Which of 14 crystals that contain titanium has a mean nearest-neighbour distance of 2.5272 Å within 0.0200 Å? To answer this, the mean nearest-neighbour distance was calculated candidate by candidate using SevenNet-0 in SevenNet.

Each candidate is listed below with its mean atomic mass, which was available before the search.

```
candidate           mean atomic mass (u)
HfTiTaNbO8 (P-1)                      52
ZrTiNbN3 (Imm2)                       46
Ti2Cu3 (P4/nmm)                       57
KLaTiNbO6 (F-43m)                     41
ScTiCo4 (F-43m)                       55
CsLaTiNbO6 (F-43m)                    51
HfTi3CN3 (P4mm)                       47
HfTi3O8 (I-42m)                       38
TiTaSi4 (Pmma)                        57
Hf2TiVO8 (P2/m)                       49
RbLaTiNbO6 (F-43m)                    46
TiGaO3 (R3c)                          33
Ti2SiGeO8 (I-4)                       27
TiRuBi2O6 (P4/mmm)                    66
```

For crystals that contain titanium, earlier results indicate that the mean nearest-neighbour distance tends to be larger when the mean atomic mass is higher. This was used to select the next candidate.

The first candidate is Ti2SiGeO8, with a mean nearest-neighbour distance of 1.7778 Å. To raise the result, a candidate with a higher mean atomic mass was selected: TiTaSi4, with 57 u. It gives 2.5238 Å. TiTaSi4 yields 2.5238 Å and thus reaches the target of 2.5272 Å after two runs.